The biaxial strain in the (001) plane at which the volume per atom of Si3GeO8 (Cmmm) reaches 8.33 Å³, within 0.01 Å³, was sought by calculations at the PBEsol level with the unnamed plane-wave code. Only the settings -0.8, 0, +0.8 and +1.6 % can be used for the runs.

The first run, at 0 %, gave 8.23 Å³. So far the result is too low. It is known that stretching a crystal usually gives it more volume. Accordingly, +1.6 % is chosen as the next setting, and 8.42 Å³ is obtained. According to a straight line through the last two runs, the target lies at about +0.84 %. The closest setting available, +0.8 %, gave 8.33 Å³. This lies within the tolerance, and the search is ended.